Data for crystals of space group P-3m1: locating a given formation energy

Which of 12 crystals of space group P-3m1 has a formation energy of -2.379 eV/atom, within 0.090 eV/atom? To answer this, the formation energy is calculated for one candidate at a time with r2SCAN in the unnamed code.

The search is guided by the mean atomic mass, known for all candidates and given below.

| candidate | mean atomic mass (u) |
|---|---|
| NbAl5 | 37.97 |
| YIn2N3 | 60.09 |
| Cs2RbSn3I9 | 123.30 |
| Zr2NbCN2 | 52.56 |
| PdPtSn2 | 134.73 |
| HfV2C3 | 52.73 |
| Nb2N3 | 45.57 |
| CaCu2S2 | 46.26 |
| CuAgSb2 | 103.73 |
| CaCu2Te2 | 84.47 |
| Ti3NO2 | 31.60 |
| MgHfAl2O6 | 35.28 |

Earlier results for crystals of space group P-3m1 show that those with a higher mean atomic mass mostly have a higher formation energy. This trend, which holds for crystals of space group P-3m1, guides the choice of candidates.

The search starts with Nb2N3, which gives -0.911 eV/atom.

The result is above the target, which points to a crystal with a lower mean atomic mass. Ti3NO2, whose mean atomic mass is 31.60 u, gives -2.378 eV/atom.

The search therefore ends here, after two runs, with this crystal as the answer.